# Tuning the volume per atom of MgRuP2 (R3m) by pressure

Task: find the pressure at which MgRuP2 (R3m) has a volume per atom of 20.301 Å³ ± 0.040 Å³, using PBE in VASP 6.6.1. You can run the calculation at 0, 1, 2, 3 and 4 GPa, but at no other setting.

Starting point: 3 GPa, giving 20.111 Å³. The value so far is too low. Since pressure lowers the volume per atom, the next setting is 1 GPa, which gives 20.559 Å³. A straight line through the last two results points to roughly 2.2 GPa. We take 2 GPa, the nearest setting available, and get 20.328 Å³. That meets the target 20.301 Å³ within the tolerance. Search complete after three runs.